The target was a mean nearest-neighbour distance of 2.3320 Å for FeSe2 (Pnnm), within 0.0008 Å, reached by varying the biaxial strain in the (010) plane. The calculations used LDA+U in VASP 6.6.1. Runs were possible only at -1, 0, +1 and +2 %.

The search started at -1 %, which gave 2.3297 Å.

It is known that stretching a crystal usually moves its atoms apart. Because the current value was too low, +1 % was chosen next. It gave 2.3376 Å.

A straight line through the two latest runs gave about -0.4 % for the target, so the next run was at 0 %, the closest available. It gave 2.3337 Å.

The target, 2.3320 Å, was bracketed by -1 % and 0 % but not reached within the tolerance by either. Of the two, 0 % was closer and gave 2.3337 Å. On a straight line between the results, the target fell at about -0.4 %.